Finding a crystal with a wanted mean nearest-neighbour distance among crystals of space group P6_3/mmc

Among 12 crystals of space group P6_3/mmc, one with a mean nearest-neighbour distance of 2.687 Å, within 0.020 Å, is sought. Candidates are calculated one at a time with PBEsol in GPAW.

The known mean atomic masses of the candidates are listed below.

| candidate | mean atomic mass (u) |
|---|---|
| ZrN | 53 |
| GaInSe3 | 84 |
| PbSe | 143 |
| ZrNi2Sb | 83 |
| TiMn2 | 53 |
| NaLiS2 | 24 |
| LiGaAs | 51 |
| CuAu2 | 152 |
| Nb2GeC | 68 |
| MnWSn | 119 |
| MgAlAu2 | 111 |
| Al5Co2 | 36 |

For crystals of space group P6_3/mmc, earlier results show that the mean nearest-neighbour distance is mostly larger when the mean atomic mass is higher, so the next candidate is chosen with that in mind.

The first calculation, for PbSe, gives 2.952 Å. Too high, so the search moves to a lower mean atomic mass. GaInSe3, at 84 u, gives 2.586 Å. A linear estimate puts the target near a mean atomic mass of 100 u, so MgAlAu2, the nearest remaining at 111 u, comes next. The result is 2.694 Å. This crystal is the one that was looked for, so the search ends here.